**A target band gap among crystals of space group C2/m that contain selenium**

Which of 11 crystals of space group C2/m that contain selenium has a band gap of 0.245 eV, within 0.030 eV? The band gap is calculated with r2SCAN in GPAW 26.7.0, one candidate at a time. Known values of the formation energy, from earlier calculations:

| candidate | formation energy (eV/atom) |
|---|---|
| FeSe4 | -0.05 |
| Mg2ZnCdSe4 | -1.00 |
| SnPb3Te2Se2 | -0.50 |
| Cd2Pb3Te2Se3 | -0.55 |
| Hg2Pb3Se5 | -0.45 |
| Ge4TeSeS2 | -0.09 |
| Sn6Te2SeS3 | -0.34 |
| GeSn4PbSe6 | -0.40 |
| Pb4TeSeS2 | -0.62 |
| Pb2SeS | -0.67 |
| Pb6SeS5 | -0.68 |

Earlier results for crystals of space group C2/m that contain selenium show that those with a higher formation energy mostly have a smaller band gap. This guides the choice of candidate. The search starts with Sn6Te2SeS3, which gives 0.000 eV. Below the target. Cd2Pb3Te2Se3 has a lower formation energy, -0.55 eV/atom, and gives 0.453 eV. By a straight line through the two latest results, the target lies near a formation energy of -0.45 eV/atom. Hg2Pb3Se5, at -0.45 eV/atom, is nearest and gives 0.246 eV. This crystal meets the target of 0.245 eV, and the search ends after three runs.